Among 8 crystals of space group Pm, I want the one whose maximum atomic spin moment comes to 2.05 μB within 0.09 μB. The maximum atomic spin moment is calculated with PBEsol in SIESTA, candidate by candidate.

For each candidate the mean nearest-neighbour distance is already known from earlier calculations, as follows.

```
candidate,mean nearest-neighbour distance (Å)
V3In3As8,2.465
MnCo2Pd5,2.573
FeCo2Pd5,2.562
HfTi2VO8,1.838
V2NiPt3Si2,2.392
VNi2PtSi4,2.317
Co2Pd5Pt,2.595
CoNi3Ag2Sn2,2.593
```

My choice follows earlier results for crystals of space group Pm, in which a larger mean nearest-neighbour distance mostly came with a larger maximum atomic spin moment.

Run 1 is V3In3As8, giving 0.48 μB. Below target, so I go to Co2Pd5Pt, with a larger mean nearest-neighbour distance of 2.595 Å, and get 2.03 μB. This crystal meets the target of 2.05 μB, and the search is over.